## Finding the share of Sc replaced by Ga that gives Sc2O3 (R-3) a target density

We want to find the share of Sc replaced by Ga at which Sc2O3 (R-3) has a density of 4.97 g/cm³, give or take 0.10 g/cm³. The runs use PBEsol in VASP. Only the following settings are available for runs: 0, 25, 50, 75 and 100 %.

Our first setting is 0 %, which gives 3.75 g/cm³. With the first run at the end of the range already too low, every remaining candidate lies on one side. The workflow picks 50 % and obtains 5.02 g/cm³. That is close enough to 4.97 g/cm³, and the search ends after two runs. Exactly 4.97 g/cm³ would correspond to about 48.0 %, going by interpolation between the runs.